Finding the biaxial strain in the (100) plane at which SrCaCu2Se4 (P4/mmm) attains a chosen density

Using PBE in GPAW, I searched for the biaxial strain in the (100) plane at which the calculated density of SrCaCu2Se4 (P4/mmm) equals 4.95 g/cm³ to within 0.01 g/cm³. Calculations can be carried out only at the following settings: -2.25, -1.5, -0.75 and 0 %.

My first run used 0 % and gave a value of 4.84 g/cm³. The value obtained so far was too low. Since stretching a crystal usually lowers its density, I chose -1.5 % as the next setting, which gave 4.95 g/cm³. With this value inside the tolerance, I stopped the search after two runs in total.